## Finding a match for a given band gap in crystals that contain arsenic

Task: find which of 9 crystals that contain arsenic has a band gap of 1.19 eV, within 0.05 eV. The band gap is calculated for one candidate at a time, with GLLB-SC in GPAW 26.7.0. The crystal structures were relaxed beforehand with PBEsol.

The search starts from the known mean atomic mass of each crystal, listed here.

```
candidate,structure,mean atomic mass (u)
FeAs2,Pnnm,69
AlGa2InAs4,P-4m2,73
Ca5As3H,P6_3/mcm,47
B2SbAs,P-4m2,55
Ga3AsP2,I-4m2,58
Al2Ga2SbAs3,Fmm2,67
ZnSiAs2,I-42d,61
Ga3AlAs4,P-4m2,67
Al7Ga2As6P3,Cm,48
```

Earlier results on crystals that contain arsenic are used here. In that group, the band gap is mostly smaller where the mean atomic mass is higher.

Start: AlGa2InAs4, with a band gap of 1.00 eV. Below target. Next candidate: FeAs2, whose mean atomic mass is lower at 69 u. Result: 0.54 eV. FeAs2 went the wrong way. So the mean atomic mass is not all that counts. We go on. Since the value is below the target, a crystal with a lower mean atomic mass is chosen next. This is Ga3AsP2, at 58 u, and it gives 2.27 eV. Too high. Next is a crystal with a higher mean atomic mass: Al2Ga2SbAs3, at 67 u. It gives 1.17 eV. Al2Ga2SbAs3 gives 1.17 eV. This is within tolerance. Done in four runs.